**Looking among crystals of space group Cm for a given band gap**

We want to find, among 9 crystals of space group Cm, a crystal whose band gap is 2.10 eV, allowing 0.20 eV. The band gap is calculated for one candidate after another with HSE06 in VASP. The geometry of each crystal comes from an earlier relaxation with PBE. We already know the mean atomic mass of all candidates, as follows.

| candidate | mean atomic mass (u) |
|---|---|
| GaAl3N4 | 25.84 |
| B5SbP6 | 30.14 |
| GeSnSb2TeSe4 | 97.59 |
| Sc2AlGaO6 | 28.26 |
| LiPSe2 | 48.96 |
| ScInS3 | 51.19 |
| TaNb3As2P2 | 83.93 |
| Al4AsP3 | 34.47 |
| Al2GaInO6 | 33.45 |

Among crystals of space group Cm, a higher mean atomic mass has mostly gone with a smaller band gap in earlier results. We use this to decide which candidate to try.

Our first choice is TaNb3As2P2. The result is 0.00 eV. The value falls short, so we go to ScInS3, whose mean atomic mass of 51.19 u is lower. We obtain 2.04 eV. The search is complete after two runs, since this crystal meets the requirement.